Among 9 films with (101) faces, one is wanted with a work function of 4.25 eV, give or take 0.05 eV. The work function comes from r2SCAN calculations in the unnamed plane-wave code, run for one candidate at a time.

The mean nearest-neighbour distance of each candidate comes from earlier calculations and is collected in the following table.

\begin{tabular}{lrrr}
\hline
candidate & crystal structure & film & mean nearest-neighbour distance (Å) \\
\hline
Th2Ga(101) & I4/mcm & 9.1 Å & 3.050 \\
Th3Ge2(101) & P4/mbm & 5.5 Å & 2.864 \\
ThBiSe(101) & P4/nmm & 11.6 Å & 3.043 \\
Al4Ni5Cu(101) & P4/mmm & 11.3 Å & 2.418 \\
Th2Cu(101) & – & 9 Å, Cu at the surface & 2.891 \\
TiCu(101) & P4/nmm & 11.1 Å & 2.553 \\
Ni4Mo(101) & I4/m & 11.9 Å & 2.444 \\
Th4AgAu(101) & – & 9 Å, Au at the surface & 3.064 \\
Mg2TaPt3(101) & P4/mmm & 11.1 Å & 2.694 \\
\hline
\end{tabular}

As a guide, earlier results show that films with (101) faces with a larger mean nearest-neighbour distance mostly have a smaller work function.

The search starts with Th2Cu(101), which gives 3.15 eV. To bring the value up, a crystal with a smaller mean nearest-neighbour distance is needed. Ni4Mo(101), with a mean nearest-neighbour distance of 2.444 Å, gives 4.75 eV. From a straight line through the last two points, the target corresponds to a mean nearest-neighbour distance of roughly 2.584 Å. Among the remaining crystals, TiCu(101) with 2.553 Å comes closest. It gives 4.39 eV. Too high. Moving to a larger mean nearest-neighbour distance, the next choice is Mg2TaPt3(101) (2.694 Å), which yields 4.22 eV. This is the crystal that was being looked for, so the search ends here.